The aim is to find, among 8 crystals that contain oxygen, a crystal whose density equals 6.5 g/cm³ to within 0.1 g/cm³. Candidates are evaluated successively by WC calculations with SIESTA. The following table gives the known mean atomic mass for all candidates.

\begin{tabular}{lrr}
\hline
candidate & structure & mean atomic mass (u) \\
\hline
SiGe2SnO8 & P-1 & 35 \\
HfTi3S4O4 & Cmmm & 43 \\
Li3AlGa2S3O3 & P1 & 28 \\
AuO2 & Fd-3m & 76 \\
NaLiBi2O6 & R3 & 54 \\
Mg2SnO4 & spinel & 33 \\
YTaPb2O6 & P4/mmm & 78 \\
WO3 & Im-3 & 58 \\
\hline
\end{tabular}

Earlier results for crystals that contain oxygen show that those with a higher mean atomic mass mostly also have a higher density. This tendency guides the choice of candidates. The initial candidate, YTaPb2O6, returns a density of 8.9 g/cm³. The result being too high, the search proceeds to NaLiBi2O6, whose mean atomic mass of 54 u is lower. It returns 6.6 g/cm³. Accordingly, this is the crystal in question, and the search ends here.